We want to find the biaxial strain in the (001) plane at which the in-plane stress of Pt2SnPb7 (Cm) comes to 0.507 GPa, to within 0.100 GPa, using PBEsol calculations in VASP 6.6.1. The setup allows runs at -1, -0.5, +0.5 and +1 % only, and nothing in between.

The first run, at +1 %, gives 0.936 GPa. Our current value was too high. Physics helps here: more stretching needs more tensile stress. That fixes the side of the next setting, -0.5 %, and the run there gave -0.517 GPa. A linear estimate from the two most recent runs gives about +0.56 %. The nearest available setting is +0.5 %, which yields 0.497 GPa. That result falls inside the tolerance, and the search ends after three runs.